### Searching films with (110) faces for a wanted minimum direct gap

Our task is to find, among 12 films with (110) faces, a crystal whose minimum direct gap is 2.5 eV, within 0.1 eV. We use r2SCAN in VASP 6.6.1 and calculate one candidate after another. Earlier calculations give us the mean nearest-neighbour distance of every candidate, listed here:

```
candidate     crystal structure    film  mean nearest-neighbour distance (Å)
CuInS2(110)               I-42d   5.8 Å                               2.2858
CdS(110)            zinc blende   6.2 Å                               2.4899
InAgSe2(110)              I-42d   8.6 Å                               2.5650
Cd3SeS2(110)             Cmc2_1  18.8 Å                               2.5425
AlSb(110)           zinc blende   4.4 Å                               2.6147
AlN(110)              rock salt  21.5 Å                               1.9835
BaWO4(110)             I4_1/amd  11.3 Å                               1.9336
V2Zn2O7(110)               C2/m   5.0 Å                               1.7677
GaCuSe2(110)              I-42d   3.9 Å                               2.3404
GaAgSe2(110)              I-42d   4.2 Å                               2.3937
ZnTe(110)           zinc blende  12.8 Å                               2.6111
Ca2AuBi(110)            Heusler   5.3 Å                               3.0575
```

To choose well, we use what earlier results show for films with (110) faces, namely that a larger mean nearest-neighbour distance mostly comes with a smaller minimum direct gap.

Our first candidate, Ca2AuBi(110), gives 0.7 eV. The value is below the target. We move to a smaller mean nearest-neighbour distance and pick GaAgSe2(110), with 2.3937 Å, which gives 2.9 eV. Following a straight line through the two latest results, we want a mean nearest-neighbour distance near 2.5144 Å. CdS(110), with 2.4899 Å, is the closest one left. It gives 2.2 eV. Here the search comes to an end without a hit. To see why, look at the range: based on what we have computed and the rule behind the search, the mean nearest-neighbour distance should sit between 2.3937 Å and 2.4899 Å. Every candidate still left lies outside it. Of the crystals we did compute, CdS(110) came closest, with 2.2 eV.